## A search among crystals that contain yttrium for a prescribed effective electron mass

The target is an effective electron mass of 0.30 mₑ ± 0.04 mₑ. Among 10 crystals that contain yttrium, candidates are calculated one by one using PBE (SIESTA 5.4.2). The calculations used structures relaxed at the r2SCAN level. For each candidate, the minimum direct gap is available from earlier calculations and is given in the table below.

```
candidate         minimum direct gap (eV)
YAl2BiO6 (P-3m1)                    2.485
La3YO6 (Cm)                         3.968
YScIn2N4 (P4mm)                     0.630
LaYO3 (P3m1)                        4.428
Y2HfTiO7 (Cm)                       2.777
YGa2BN4 (P3m1)                      1.797
YNbO4 (Cmmm)                        2.356
KYHf2O6 (P4/mmm)                    3.386
LuYSi2O7 (C2)                       4.859
YZrNO2 (Pmma)                       1.103
```

For crystals that contain yttrium, a larger effective electron mass is mostly found together with a larger minimum direct gap, according to earlier results. Candidates are chosen accordingly. Initial candidate: YZrNO2, with 0.43 mₑ. The next candidate, YScIn2N4, has a smaller minimum direct gap of 0.630 eV, chosen because the last result was too high. Its result is 0.30 mₑ. The target of 0.30 mₑ is met by YScIn2N4, with 0.30 mₑ, after two runs in total.